Matching a target mean nearest-neighbour distance within crystals that contain antimony

We screen 11 crystals that contain antimony for a mean nearest-neighbour distance of 2.6922 Å, allowing 0.0080 Å, with sequential r2SCAN calculations in the unnamed code. The following table gives the known mean atomic mass of each candidate.

| candidate | structure | mean atomic mass (u) |
|---|---|---|
| AlGa3In2Sb6 | P31m | 100 |
| AlGa3InSb5 | R3m | 96 |
| AlSbAs2 | P-4m2 | 75 |
| AlGa2InSb4 | Amm2 | 96 |
| NaLiSb2Se4 | Pmm2 | 74 |
| Al3Ga4Sb7 | R3m | 87 |
| InGeSbTe4 | I-4m2 | 117 |
| VSbO4 | I-4m2 | 39 |
| Al2GaInSb4 | P3m1 | 91 |
| In5Sb2As3 | Imm2 | 104 |
| GaInSbP | P3m1 | 84 |

The choice follows a trend from earlier results: among crystals that contain antimony, a higher mean atomic mass mostly comes with a larger mean nearest-neighbour distance.

Our first calculation, for VSbO4, gives 1.9855 Å.

This is too low, so we turn to a crystal with a higher mean atomic mass: AlGa3In2Sb6, with a mean atomic mass of 100 u, gives 2.6862 Å.

With this result inside the tolerance, the search identifies this crystal and concludes after two runs.